For AlBN2 (P3m1), I searched for the biaxial strain in the (0001) plane that brings the maximum zone-centre phonon frequency without LO shift to 1143.9 cm⁻¹ ± 2.0 cm⁻¹. All runs used PBEsol in VASP. Calculations can be carried out at -3, -2, -1 and 0 % and at no other setting.

At 0 %, the first result was 1139.9 cm⁻¹.

I started at the end of the available range and got a value that was too low. That leaves only the settings on one side, and I continued with -1 %, which gave 1147.6 cm⁻¹.

I found no setting that gives 1143.9 cm⁻¹ within the tolerance. The settings -1 % and 0 % are adjacent, and their results lie on either side of the target without reaching it. Of the two, -1 % comes closest with 1147.6 cm⁻¹. Interpolating linearly, the target would be reached at about -0.5 %.